The question is which of 12 crystals of three elements has an effective electron mass of 0.299 mₑ, within 0.040 mₑ. The effective electron mass is calculated for one candidate at a time, with r2SCAN+D3(BJ)-ATM in the unnamed code.

The table below gives the band gap for each candidate. These values come from earlier calculations.

```
candidate         band gap (eV)
Na3AuI4 (R-3m)            1.856
Mg4VO5 (I4/m)             1.559
ZnSn3O4 (Pmm2)            0.671
GaAlSb2 (P3m1)            0.560
GaInF6 (R-3)              5.554
GaTeCl (Pnnm)             2.576
ZrHf3O8 (P1)              4.668
Al3InN4 (P3m1)            1.853
KClO3 (R3m)               5.465
ScIn5N6 (P31m)            1.011
Sc4InN5 (I4/mmm)          0.598
Ga3InAs4 (P-43m)          0.637
```

Earlier results for crystals of three elements show a pattern. Those with a larger band gap mostly have a larger effective electron mass. This guides our choice among them.

First, GaInF6 is calculated. Its effective electron mass is 0.509 mₑ. This is above the target. A smaller band gap should help. ZrHf3O8 has a band gap of 4.668 eV, and its result is 1.960 mₑ. The result for ZrHf3O8 is further from the target than before. This runs against the rule of thumb. Other factors besides the band gap play a part. The search continues. Since the result is too high, the next candidate has a smaller band gap. It is GaAlSb2, whose band gap is 0.560 eV. The calculation gives 0.066 mₑ. A linear estimate suggests a band gap of about 1.065 eV. No remaining candidate is closer to this than ScIn5N6, at 1.011 eV. The calculation gives 0.153 mₑ. The last two results define a straight line. That line reaches the target at a band gap of about 1.768 eV. Of the candidates left, Al3InN4 is nearest (1.853 eV). It yields 0.299 mₑ. The value meets the target of 0.299 mₑ. The search ends with this crystal.